Which of 9 crystals that contain gallium has a Young's modulus of 94.5 GPa, within 4.0 GPa? The Young's modulus is calculated with PBEsol in the unnamed code, one candidate at a time. The formation energy of each candidate is known from earlier calculations and is listed below.

| candidate | structure | formation energy (eV/atom) |
|---|---|---|
| GaIn3As4 | Amm2 | −0.2056 |
| Al3Ga2InSb6 | Pm | −0.1033 |
| GaCuAg | P3m1 | 0.0202 |
| AlGaCu2SeS3 | P1 | −0.6769 |
| GaIn3N4 | R3m | −0.0815 |
| HfZnGa2N4 | I-42m | −0.7239 |
| HfZn3Al2Ga | C2/m | −0.1580 |
| YGaO3 | P6_3cm | −2.8149 |
| GaIn5P6 | P31m | −0.2314 |

For crystals that contain gallium, earlier results suggest that a higher formation energy usually comes with a lower Young's modulus, so the choice follows that trend.

We start with GaIn3As4, which gives 73.7 GPa. Since the value falls short of the target, we turn to a crystal with a lower formation energy, AlGaCu2SeS3 (−0.6769 eV/atom). Its result is 92.8 GPa. Its result lies within the tolerance, so this is the crystal that was looked for.